## Which of the crystals of space group P-3m1 has the wanted longitudinal speed of sound

Which of 13 crystals of space group P-3m1 has a longitudinal speed of sound of 8.951 km/s, within 0.100 km/s? We answer this by calculating the longitudinal speed of sound with rigid-ion Morse in LAMMPS, one candidate after the other. We start from the mean nearest-neighbour distance of the candidates, taken from earlier calculations and collected in the table below.

| candidate | mean nearest-neighbour distance (Å) |
|---|---|
| BaSr2Zr3O9 | 2.252 |
| BaSr2O3 | 2.610 |
| Ba3Zr2SnO9 | 2.250 |
| MgNi2O3 | 2.101 |
| Ba2CaTi3O9 | 2.134 |
| BaSr2Ti3O9 | 2.134 |
| TiSiO4 | 1.675 |
| Sr2CaO3 | 2.491 |
| Zr2GeO6 | 2.089 |
| Ba2SrZrTi2O9 | 2.159 |
| Ba2SrTi3O9 | 2.149 |
| Ba2SrZr3O9 | 2.263 |
| Mg3ZnSi2O8 | 1.749 |

In earlier results for crystals of space group P-3m1, the longitudinal speed of sound has mostly been lower where the mean nearest-neighbour distance is larger, so the mean nearest-neighbour distance serves as a guide for picking candidates.

1. The search begins with MgNi2O3, whose longitudinal speed of sound is 7.669 km/s.
2. The result is below the target. We move to a crystal with a smaller mean nearest-neighbour distance, TiSiO4 at 1.675 Å, and obtain 8.926 km/s.

This crystal therefore meets the target of 8.951 km/s, and the search is complete after two runs.